I need the pressure at which K4Cd2CS2 (P4/mmm) has a lattice parameter c of 9.8836 Å, with a tolerance of 0.0200 Å. To find it I ran revPBE calculations in the unnamed code at several settings. Runs are available only at 0, 0.5, 1, 1.5 and 2 GPa.

My first setting was 1 GPa, which gives 10.0471 Å. The value so far is too high. Since pressure usually shortens the lattice parameters, I moved to 1.5 GPa, which gave 9.9557 Å. The straight line through the last two results meets the target at about 1.89 GPa. At 2 GPa, the closest setting, the result is 9.8758 Å. That meets the target within tolerance. I ended the search after three runs.